**Selecting from crystals of the CsCl type by longitudinal speed of sound**

Target: a longitudinal speed of sound of 4.695 km/s, within 0.100 km/s. Candidates: 10 crystals of the CsCl type. Method: MACE-MPA-0 in MACE, one candidate per run. Known values of mean nearest-neighbour distance from earlier calculations:

```
candidate  mean nearest-neighbour distance (Å)
YAu                                       3.13
NbMo                                      2.80
TaMo                                      2.80
ZrRh                                      2.86
AlFe                                      2.47
AlNi                                      2.50
MnCo                                      2.49
HfCu                                      2.80
LaZn                                      3.26
WMo                                       2.74
```

This trend holds for crystals of the CsCl type in earlier results: a larger mean nearest-neighbour distance mostly means a lower longitudinal speed of sound. It guides the next choice.

The search begins with LaZn, which gives 3.386 km/s. Below the target, the search moves to a smaller mean nearest-neighbour distance and takes ZrRh (2.86 Å). This gives 4.746 km/s. ZrRh meets the target of 4.695 km/s with 4.746 km/s. This took two runs.